# Determination of the pressure that gives Sr2TiO4 (I4/mmm) a specified lattice parameter a

For Sr2TiO4 (I4/mmm), the pressure is sought at which the lattice parameter a equals 3.7923 Å within a tolerance of 0.0060 Å. The lattice parameter a is calculated with PBEsol using VASP 6.6.1. Calculations are available only at 0, 5, 10 and 15 GPa.

The first run, at 0 GPa, gives 3.8759 Å.

So far the result is too high. It is known that pressure usually shortens the lattice parameters. The search therefore moves to 5 GPa, and the result there is 3.8327 Å.

A linear estimate from the last two runs places the target at about 9.7 GPa. The run is made at 10 GPa, the nearest available setting, and gives 3.7954 Å.

With this result inside the tolerance, the search is complete after three runs.